Selecting from crystals that contain lead by minimum direct gap

Using VASP with optB86b-vdW, we go through 12 crystals that contain lead, one at a time, to find a minimum direct gap of 0.553 eV within 0.100 eV. All calculations start from structures relaxed earlier with PBEsol. Below, each candidate is listed with its mean atomic mass, which we already know.

```
candidate    structure  mean atomic mass (u)
ZrGePb2O6         Amm2                  67.4
CaSn2PbO6       P4/mmm                  58.1
Pb4Se3S         P4/mmm                 137.2
Cs2SnPbIBr5       Pmmm                 111.8
ScNbPb2O6       P4/mmm                  64.8
PbS          rock salt                 119.6
CaTi2PbO6          R3m                  43.9
CaZr2PbO6       P4/mmm                  52.6
Pb2SeSO6            Pm                  62.1
TiSnPb2O6         Amm2                  67.7
Tl2SnPbIBr5       Pmmm                 126.1
Hg3Pb2Te5        I-4m2                 165.4
```

Earlier results give us a hint for crystals that contain lead. Those whose mean atomic mass is higher mostly have a minimum direct gap that is smaller, so we pick candidates with that in mind.

First up is TiSnPb2O6. Its minimum direct gap is 2.305 eV. With the result above the target, the next choice is Tl2SnPbIBr5, which has a higher mean atomic mass of 126.1 u. Its result is 0.561 eV. That matches the target of 0.553 eV, so this is the crystal we were looking for, found after two runs.